At what pressure does the volume per atom of NiSi2 (fluorite) reach 12.4 Å³, to within 0.1 Å³? We answer this with calculations using r2SCAN in VASP 6.6.1. We can carry out runs at 0, 4, 8, 12 and 16 GPa and at no other settings.

Starting at 4 GPa, we find 12.7 Å³. So far the value is too high. Physics gives a clear hint here: pressure lowers the volume per atom. Following that hint, we move to 8 GPa and obtain 12.4 Å³. The search is finished, since this value is close enough to 12.4 Å³. It took two runs.